Here the question is which of 15 crystals that contain silicon gives a bulk modulus of 231.0 GPa. A deviation of 7.0 GPa is allowed. The bulk modulus is calculated candidate by candidate, using PET-OMat-S in UPET.

We start from known values. Earlier calculations give the formation energy of all candidates, listed here.

```
candidate,structure,formation energy (eV/atom)
InFe6Si,R-3m,-0.0333
ZnSiAs2,I-42d,-0.1890
HfNbCo4Si4,Cmmm,-0.6564
Ru2MoSi6,Immm,-0.3243
SiSn2Pb,Cm,0.2070
Ta2CoNiSi2,R3m,-0.4977
Si2Ge3C,P3m1,0.3361
SiSn2Pb5,P3m1,0.2952
Ti2TaVSi4,Pmmm,-0.3977
Mn2CdSi,P4/mmm,-0.0342
MgSiAs2,P3m1,-0.1441
FeNiSi,Cmcm,-0.2919
Co3RuSi8,Cmmm,-0.3855
Li18Si3Pb5,P3m1,-0.2475
Hf2SiN3,C2/m,-1.0484
```

Earlier results cover crystals that contain silicon. In them, the bulk modulus is mostly lower where the formation energy is higher. This helps decide which candidate to try.

The search begins with Ti2TaVSi4. The bulk modulus is 150.6 GPa.

The value falls short. So the search moves to a lower formation energy. Next is HfNbCo4Si4, with -0.6564 eV/atom. It yields 192.4 GPa.

The last two results define a straight line. That line meets the target at a formation energy near -0.8953 eV/atom. So Hf2SiN3 is next, at -1.0484 eV/atom. It yields 235.4 GPa.

This crystal meets the target of 231.0 GPa. The search is complete.